The shear strain between [1-100] and [0001] is to be found at which Bi5SbSe6 (P3m1) has a mean nearest-neighbour distance of 2.902 Å, within 0.002 Å. Calculations are done with PBE+D3(BJ) in VASP 6.6.1. Runs are restricted to the settings 0, +2.25, +4.5 and +6.75 %.

First, 0 % is tried, giving 2.922 Å.

An extreme setting was used first and produced a result above the target. Only one side of the range is left to search. +4.5 % gave 2.901 Å.

This is close enough to the target. The search was completed in two runs.

For exactly 2.902 Å, interpolation gives about +4.29 %.